This search sought the pressure giving Pd2Ru3Si3Ge2 (Cmmm) a lattice parameter b of 21.42 Å, within 0.01 Å. All runs used r2SCAN with the unnamed code. Runs were possible only at 0, 1.5, 3 and 4.5 GPa.

The first run, at 3 GPa, gave 21.30 Å. It is known that pressure usually shortens the lattice parameters. Because the current value was too low, 0 GPa was chosen next. It gave 21.42 Å. The result fell inside the tolerance, so no further runs were made. The search took two runs.